# Searching crystals that contain nickel for a chosen density

This search runs through 12 crystals that contain nickel, one SevenNet-l3i5 calculation in SevenNet at a time, until a density of 6.14 g/cm³, within 0.40 g/cm³, turns up.

The following table gives the known mean atomic mass of each candidate.

```
candidate     structure  mean atomic mass (u)
Co2Ni2GeSn         P3m1                    71
In2CoNi          P4/mmm                    87
Ni4PtGe           P-6m2                    84
MnNi2Pt            Pmmm                    92
Zr2CoNi3Si4        C222                    53
NiPt             P4/mmm                   127
HfVNi2           P4/mmm                    87
Co4NiSi10        I4/mmm                    38
NiPt2Sn          P4/mmm                   142
BaNiO2             Cmcm                    57
FeNi3        Cu3Au type                    58
CoNi2Ru           F-43m                    69
```

The search draws on a trend in earlier results for crystals that contain nickel. Those with a higher mean atomic mass mostly show a higher density. First up is Co2Ni2GeSn, yielding 9.19 g/cm³. To bring the value down, we try Co4NiSi10, with a mean atomic mass of 38 u, which is lower. It returns 4.94 g/cm³. A linear estimate places the target at a mean atomic mass of about 47 u. The candidate nearest to that is Zr2CoNi3Si4, at 53 u, and it gives 6.39 g/cm³. This is the crystal the search is after, found after three runs.